The density of MgGa2GeN4 (I-4) was calculated with the unnamed code at the PBEsol level for several values of the biaxial strain in the (001) plane, until a value of 5.19 g/cm³ was reached within 0.01 g/cm³. Runs can be performed only at the settings -0.75, 0, +0.75 and +1.5 %, and no intermediate values are accessible.

The search was started at −0.75 %, where 5.30 g/cm³ was found. The value obtained so far was too high. Since stretching a crystal usually lowers its density, the search moved to 0 %, which gave 5.26 g/cm³. A linear estimate from the previous two runs suggests +1.31 %. Accordingly, +1.5 % was chosen as the nearest available setting, yielding 5.19 g/cm³. This result agrees with the target within the tolerance, so that no further runs were required.